Question: which of 10 crystals that contain gallium reaches a Fermi velocity of 2.7 ×10⁵ m/s, within 0.3 ×10⁵ m/s? Candidates are taken one by one and calculated with PBE+D3(BJ) in Quantum ESPRESSO 7.5. Earlier calculations give the following values of mean nearest-neighbour distance for the candidates.

| candidate | mean nearest-neighbour distance (Å) |
|---|---|
| GaAgSeS (R3m) | 2.454 |
| GaAuSeS (Cm) | 2.414 |
| NaGaTeSe (R3m) | 2.748 |
| GaHgO2 (P4mm) | 2.067 |
| GaAgSeS (Amm2) | 2.469 |
| GaInO2 (P4mm) | 2.055 |
| AlGa (R-3m) | 2.835 |
| GaAgTeSe (R3m) | 2.570 |
| GaAuTeSe (R3m) | 2.539 |
| GaSe (rock salt) | 2.725 |

Earlier results for crystals that contain gallium show that those with a larger mean nearest-neighbour distance mostly have a higher Fermi velocity. This guides the choice of the next candidate. For GaHgO2, the first candidate, the result is 4.2 ×10⁵ m/s. That is above the target, so the next candidate has a smaller mean nearest-neighbour distance: GaInO2, at 2.055 Å. It gives 2.9 ×10⁵ m/s. Since this lies within the tolerance, the search ends with this crystal.